Which of the crystals that contain silicon meets a mean nearest-neighbour distance target

One candidate at a time, the mean nearest-neighbour distance is calculated with PET-OMat-S+D3(BJ) in UPET 0.3.1 until one of 13 crystals that contain silicon gives 2.4527 Å within 0.0300 Å.

Listed below, the mean atomic mass of every candidate, known beforehand.

```
candidate	mean atomic mass (u)
SrLi2SiO4 (P3_121)	24
Cu2HgSiTe4 (I-4)	108
SiC (R3m)	20
YInSiGeO7 (P1)	38
Si2Ge3Sn (Imm2)	65
Si3PbC4 (P3m1)	42
SiGe4SnN8 (R3m)	39
SiGe3Sn2N8 (Pm)	43
SiSeS (P2/m)	46
HfSi2N4 (Pm)	42
Cd4SiS6 (Cc)	61
HfSi4GeN8 (Pm)	34
W2MoSi6 (C222)	70
```

For crystals that contain silicon, mean atomic mass and mean nearest-neighbour distance have mostly risen together in earlier results: a higher mean atomic mass, a larger mean nearest-neighbour distance. Candidates are picked accordingly.

For YInSiGeO7, calculated first, the result is 1.7807 Å.

Being below the target, this result points to a crystal with a higher mean atomic mass. W2MoSi6, whose mean atomic mass is 70 u, gives 2.5429 Å.

The last two results, joined by a straight line, place the target near a mean atomic mass of 66 u. Of the remaining candidates, Si2Ge3Sn (65 u) is closest. Result 2.4319 Å.

This crystal is the one sought. Search complete.